On the biaxial strain in the (001) plane at which CuCl2 (C2/m) attains a set density

Sought: the biaxial strain in the (001) plane at which the density of CuCl2 (C2/m) reaches 3.687 g/cm³, within 0.007 g/cm³. This is answered by calculations with PET-OMat-S+D3(BJ) in UPET 0.3.1. Only the settings -3, -2, -1 and 0 % can be used for runs.

At −1 %, the first result is 3.588 g/cm³. The value so far is too low. Since stretching a crystal usually lowers its density, −3 % was run next. It gave 3.683 g/cm³. The target of 3.687 g/cm³ is met within the tolerance. The search is complete after two runs.